**Tuning the minimum direct gap of Al5AgS8 (F-43m) by pressure**

At which pressure does the minimum direct gap of Al5AgS8 (F-43m) reach 1.51 eV, within 0.02 eV? This was determined by PBE calculations in VASP. The available settings are limited to 0, 3, 6, 9 and 12 GPa.

Starting at 0 GPa, the calculation returns 1.36 eV. The value from the first run, taken at an end of the range, was too low. Since the search cannot go further in that direction, it proceeds to 6 GPa, where the value is 1.56 eV. Since the target falls between the values found at 0 GPa and 6 GPa, 3 GPa is chosen next. The result is 1.47 eV. The target of 1.51 eV lies between the results for 3 GPa and 6 GPa, which are neighbouring settings, but neither result falls within the tolerance. The closer of the two is 3 GPa, with 1.47 eV. Linear interpolation between the two results places the target at about 4.3 GPa.